Finding the pressure at which BaPbNCl (Pmm2) reaches a target lattice parameter b

For BaPbNCl (Pmm2), we look for the pressure that gives a lattice parameter b of 5.701 Å within 0.010 Å. Each run is a calculation with PBEsol in CP2K. Each run must use one of the following settings: 0, 1.5, 3, 4.5 and 6 GPa.

The first run, at 0 GPa, gives 5.728 Å. The value obtained so far is too high. Since pressure usually shortens the lattice parameters, the next run uses 1.5 GPa, which gives 5.679 Å. No available setting meets the tolerance. The target of 5.701 Å falls between the results for the neighbouring settings 0 GPa and 1.5 GPa, and the closest result is that of 1.5 GPa, namely 5.679 Å. Linear interpolation between the two places the target at about 0.8 GPa.